**Searching crystals of space group P1 for a target effective electron mass**

Here 10 crystals of space group P1 are checked one at a time for an effective electron mass of 0.271 mₑ, to within 0.010 mₑ, using r2SCAN in VASP 6.6.1. For reference, the table below gives the band gap of the candidates, taken from earlier calculations.

| candidate | band gap (eV) |
|---|---|
| Mg4Ga2Ag2Se3S5 | 2.37 |
| Si5Ge7N16 | 3.80 |
| Al2Cu2TeSeS2 | 1.67 |
| AlInPO5 | 3.54 |
| Zn3CdSi2Ge2O12 | 3.25 |
| MgZn3Cd2O6 | 0.96 |
| Mg3Zn2Cd5Se4S6 | 1.83 |
| AlGa2In3Sb6 | 0.39 |
| Cd4SiGe3As4P4 | 0.86 |
| ZrZn4SiGeSnN8 | 2.17 |

For crystals of space group P1, the band gap and the effective electron mass have mostly risen together in earlier results. So we pick candidates with that in mind.

The search opens with Al2Cu2TeSeS2, whose effective electron mass is 0.227 mₑ. That is too low, so next is a crystal with a larger band gap. This is Mg3Zn2Cd5Se4S6, at 1.83 eV, and it gives 0.183 mₑ. Mg3Zn2Cd5Se4S6 went the wrong way, which shows that the band gap alone does not settle it. Since the result is too low, we turn to ZrZn4SiGeSnN8, which has a larger band gap (2.17 eV). It gives 0.273 mₑ. That fits the target of 0.271 mₑ. The crystal is found after three runs.